The question was at which biaxial strain in the (001) plane the volume per atom of CoNiSi4 (P4/mmm) reached 12.52 Å³, within 0.03 Å³. We answered it with PET-MAD-S 1.6 calculations in UPET. We could run the calculations at -2, -1, 0, +1 and +2 % and at no other settings.

We started at 0 %. The result was 12.65 Å³. Stretching a crystal usually gives it more volume. The value so far was too high, so this fixed the side to search. We ran -2 % and obtained 12.37 Å³. From the last two runs, a straight line gave about -0.9 %. We took -1 %, the closest available. It gave 12.51 Å³. That fell within the tolerance. No further run was needed.